### The band gap of Mg2PN3 (Cmc2_1) as a function of strain along [010] under uniaxial stress

The task is to find the strain along [010] under uniaxial stress that brings the band gap of Mg2PN3 (Cmc2_1) to 3.727 eV within 0.010 eV. To this end, calculations were performed with revTPSS in VASP. Before the present calculations, HSE06 had been used to relax the crystal structures. Runs are possible at -2.4, -1.2, 0, +1.2 and +2.4 % and at no other settings.

The initial run was made at +1.2 % and produced 3.666 eV. The result lies below the target. Since one run alone does not indicate the direction of change, a further calculation was performed at 0 %. It gave 3.732 eV. The search is therefore complete, having required two runs in total. Between the runs, an interpolation places the exact value of 3.727 eV at about +0.09 %.